# Matching a chosen elastic constant C11 within a set of crystals of three elements

We want to find, among 12 crystals of three elements, one with an elastic constant C11 of 231 GPa give or take 10 GPa. Each candidate is calculated in turn using UPET with PET-OMat-S.

Each candidate's mean nearest-neighbour distance is known from previous calculations and is listed below.

| candidate | structure | mean nearest-neighbour distance (Å) |
|---|---|---|
| V2FeSi | Heusler | 2.5303 |
| HfCo2Si | P4/mmm | 2.4869 |
| B5Sb3As2 | R3m | 2.1675 |
| Sr2MnS4 | I4/mmm | 2.5262 |
| NbFeP | half-Heusler | 2.4138 |
| Al6CoPt | P-6m2 | 2.4846 |
| VWN2 | P4/mmm | 2.1203 |
| Fe2GeSn | P-6m2 | 2.5265 |
| Ru4SbP | P4mm | 2.3776 |
| Nb2CrCo3 | P6_3/mmc | 2.5120 |
| Fe2NiRh | P4/mmm | 2.5200 |
| CdNiSe2 | R3m | 2.4255 |

The search draws on a trend seen in earlier results for crystals of three elements: a larger mean nearest-neighbour distance mostly comes with a lower elastic constant C11.

Our first calculation is for CdNiSe2, with a result of 73 GPa. We need to go up, so we try B5Sb3As2, whose mean nearest-neighbour distance of 2.1675 Å is smaller. The calculation gives 229 GPa. The calculation for B5Sb3As2 gives 229 GPa, so the target is met. In all, two runs were needed.